Matching a target band gap within a set of crystals that contain selenium

Target: a band gap of 0.4 eV, within 0.1 eV, among 11 crystals that contain selenium. Each candidate is calculated in turn with r2SCAN+SOC in the unnamed code. Known formation energy of the candidates, from previous calculations:

```json
[
  {"candidate": "ZnAlSeN", "structure": "R3m", "formation energy (eV/atom)": -0.714},
  {"candidate": "MgPb5Te3Se3", "structure": "P3m1", "formation energy (eV/atom)": -0.477},
  {"candidate": "Cu2ZnSnSe4", "structure": "I-42m", "formation energy (eV/atom)": -0.468},
  {"candidate": "CaCu2SiSeS3", "structure": "Cm", "formation energy (eV/atom)": -0.967},
  {"candidate": "Sn4TeSeS6", "structure": "R3m", "formation energy (eV/atom)": -0.432},
  {"candidate": "AlIn3Se4", "structure": "Pm-3m", "formation energy (eV/atom)": -0.472},
  {"candidate": "ScAgSe2", "structure": "I-42d", "formation energy (eV/atom)": -1.146},
  {"candidate": "Li2ZnSiSe2S2", "structure": "C2", "formation energy (eV/atom)": -1.065},
  {"candidate": "Sc3AgAs2Se2", "structure": "P-4m2", "formation energy (eV/atom)": -1.130},
  {"candidate": "ZnCdSeS", "structure": "R3m", "formation energy (eV/atom)": -0.840},
  {"candidate": "ZnPbSeS", "structure": "R3m", "formation energy (eV/atom)": -0.576}
]
```

Among crystals that contain selenium, a higher formation energy has mostly gone with a smaller band gap in earlier results. The choice is guided by this. A first calculation, for MgPb5Te3Se3, gives 0.6 eV. The result is too high, so a crystal with a higher formation energy is taken next: Sn4TeSeS6, with -0.432 eV/atom. It gives 0.4 eV. The target of 0.4 eV is met by this crystal. The search is complete after two runs.